### Searching crystals that contain rhodium for a chosen Fermi velocity

The search covers 11 crystals that contain rhodium. Its aim is a Fermi velocity of 7.291 ×10⁵ m/s, within 0.200 ×10⁵ m/s. Each step is one calculation with LDA in Elk 10.4.9. The crystal structures had been relaxed beforehand with PBEsol.

The mean atomic mass of each candidate is already known. The table lists it.

| candidate | mean atomic mass (u) |
|---|---|
| MgAlRh2 (Heusler) | 64.3 |
| AlRh (CsCl type) | 64.9 |
| PdRh (P4/mmm) | 104.7 |
| Li2InRh (F-43m) | 57.9 |
| TaRh3 (Cu3Au type) | 122.4 |
| Al2Rh (P4/mmm) | 52.3 |
| PtRh (R-3m) | 149.0 |
| Al2RhRu (P4/mmm) | 64.5 |
| RhRu (WC type) | 102.0 |
| Li2GaRh (F-43m) | 46.6 |
| RhRu (CsCl type) | 102.0 |

Earlier results for crystals that contain rhodium show a trend. Those with a higher mean atomic mass mostly have a lower Fermi velocity. This guides the choice of candidate.

For AlRh, the first candidate, the Fermi velocity is 5.623 ×10⁵ m/s. This is below the target. The next candidate should have a lower mean atomic mass. The choice is Li2GaRh (46.6 u), which gives 7.718 ×10⁵ m/s. If the last two results are joined by a straight line, the target corresponds to a mean atomic mass of roughly 50.3 u. Among those not yet calculated, Al2Rh (52.3 u) is nearest, and the result is 7.277 ×10⁵ m/s. With 7.277 ×10⁵ m/s, Al2Rh lies within the tolerance. The search is complete after three runs.